Screening crystals that contain strontium for a target band gap

The task was to identify which of 9 crystals that contain strontium has a band gap of 2.0 eV within 0.1 eV. The band gap was computed successively for individual candidates with r2SCAN+rVV10 in VASP 6.6.1. For all candidates, the mean atomic mass is known in advance, as listed below.

```
candidate  structure  mean atomic mass (u)
Sr2PbSe3       P-3m1                 103.2
SrO        rock salt                  51.8
SrHfBr6          R-3                  93.2
SrHfBr6        Fm-3m                  93.2
SrCl2            R3m                  52.8
Sr2Sb3P        P-3m1                  95.2
Sr2Sb3P         P3m1                  95.2
SrTa2As4        I422                 107.0
SrSiI6          R-3m                 109.6
```

Among crystals that contain strontium, a higher mean atomic mass has mostly been found together with a smaller band gap in earlier results, and the selection of candidates was guided accordingly.

1. The first candidate, SrHfBr6 (Fm-3m), gives a band gap of 3.3 eV.
2. As the result exceeds the target, we turned to a crystal with a higher mean atomic mass, namely SrSiI6 (109.6 u), which yields 0.2 eV.
3. A straight line through the two most recent results meets the target at a mean atomic mass near 100.1 u. The nearest remaining candidate, Sr2PbSe3 with 103.2 u, gives 2.1 eV.

This crystal thus satisfies the target of 2.0 eV within the tolerance and is the one sought.